Which of 11 crystals that contain thallium has an elastic constant C44 of 19.9 GPa, within 0.9 GPa? To answer this, LDA calculations in CP2K were run for one candidate at a time.

The formation energy of each candidate was known from earlier calculations and is listed below.

```
candidate          formation energy (eV/atom)
Tl2Te5 (I4/m)                           -0.03
KTlBr2 (P-3m1)                          -1.52
InTlS2 (P6_3/mmc)                       -0.65
GaTlGe2Te2 (R3m)                        -0.09
InTlSe3 (R3m)                           -0.31
Al2TlP3 (I-4m2)                         -0.33
TlAgSe2 (I-42d)                         -0.14
TlBiS2 (P6_3/mmc)                       -0.46
LaTlHg2 (Heusler)                       -0.51
GaTlTeSe (R3m)                          -0.25
InTlTe3 (R3m)                           -0.17
```

For crystals that contain thallium, earlier results indicated that the elastic constant C44 was mostly lower when the formation energy was higher. Candidates were picked on that basis.

First, Tl2Te5 was calculated. Its elastic constant C44 came out as 11.0 GPa.

Below target, so the search moved to a lower formation energy: Al2TlP3 (-0.33 eV/atom) gave 52.2 GPa.

A linear estimate from the last two results placed the target near a formation energy of -0.09 eV/atom. The closest candidate left was GaTlGe2Te2, at -0.09 eV/atom, which gave 14.0 GPa.

A straight line through the last two results put the target at a formation energy of about -0.13 eV/atom. Of the remaining candidates, TlAgSe2 came nearest (-0.14 eV/atom) and gave 20.2 GPa.

It matched 19.9 GPa within the tolerance, which identified it as the crystal looked for. The search took four runs.